**Finding the pressure that gives NbV2Si6 (C222) a chosen lattice parameter b**

The target is a lattice parameter b of 7.9828 Å for NbV2Si6 (C222), with a tolerance of 0.0040 Å. Runs with MACE-MPA-0 in MACE are made at different values of the pressure until it is met. Calculations are available only at 0, 2, 4 and 6 GPa.

A first run at 0 GPa gives 8.0089 Å. So far the value is too high. The relevant fact is that pressure usually shortens the lattice parameters. Accordingly, 4 GPa is tried next. Its result is 7.9554 Å. A straight line through the last two runs reaches the target at about 2.0 GPa. The nearest available setting is 2 GPa, which gives 7.9811 Å. This meets the target of 7.9828 Å within the tolerance. Three runs were needed in total.